The runs below search 11 crystals of space group P4/mmm that contain cobalt for one whose elastic constant C33 is 283 GPa, allowing 5 GPa either way. Each run covers one candidate and uses MACE-MPA-0 in MACE. Listed below is the volume per atom for each candidate, known from calculations carried out earlier.

```
candidate,volume per atom (Å³)
FeCo2Pt,12.63
TiCo2PdSi8,14.49
Ta2NbCo9,12.18
MgTiCo6C2,10.58
Al2GaCo3,11.70
FeCoNiPt,12.66
NbCo6Mo,12.05
Nb2CoRu,15.36
La3Al2CoO9,11.26
NbGaCo2,13.15
Sc2CoPb,19.78
```

Within crystals of space group P4/mmm that contain cobalt, previous results show an opposite trend between the two properties: as the volume per atom increases, the elastic constant C33 mostly decreases. The next candidate is chosen with this in mind.

For the first candidate, Nb2CoRu, the calculation gives 238 GPa. That is below the target. The next candidate therefore has a smaller volume per atom: NbGaCo2, at 13.15 Å³, which gives 254 GPa. To bring the result up, the search picks a crystal with a smaller volume per atom: NbCo6Mo (12.05 Å³). It gives 285 GPa. With 285 GPa, NbCo6Mo reaches the target of 283 GPa after three runs.